Which of these 11 point defects in crystals that contain nitrogen reaches a change in volume per atom of 4.23 % (within 0.20 %)? We check one candidate after another with GFN1-xTB calculations in tblite.

Earlier calculations give the distance to the site's neighbours for each candidate:

| candidate | crystal structure | defect | mean distance to neighbours (Å) |
|---|---|---|---|
| Ti8CN3 | P-4m2 | S-doped, cell of 24 atoms | 2.3195 |
| B4AsN3 | Pmm2 | Zn-doped, cell of 32 atoms | 1.9107 |
| HfTi4N5 | R-3m | 6.67% C | 2.0970 |
| TiN | rock salt | Cl-doped, cell of 32 atoms | 2.3382 |
| Ti4CN3 | R-3m | Cl-doped, cell of 32 atoms | 2.3265 |
| B3AsN2 | P3m1 | S-doped, cell of 24 atoms | 1.9694 |
| B7P3N4 | R3m | 8.33% C | 1.6645 |
| B6P5N | Cm | 20% S | 2.0257 |
| ScGa5N6 | R3 | O-doped, cell of 24 atoms | 2.1204 |
| Ti2CN | R-3m | 25% Zr | 2.2187 |
| BN | wurtzite | Ga-doped, cell of 72 atoms | 1.8002 |

In earlier results for point defects in crystals that contain nitrogen, the crystals with a larger change in volume per atom were mostly the ones with a larger distance to the site's neighbours, so we use the distance to the site's neighbours to guide the search.

We start with S-doped B3AsN2, which gives 0.01 %. That is too low, so we pick a crystal with a larger distance to the site's neighbours next: Cl-doped TiN, whose distance to the site's neighbours is 2.3382 Å. It gives 4.20 %. So this crystal matches within the tolerance, and the search stops here.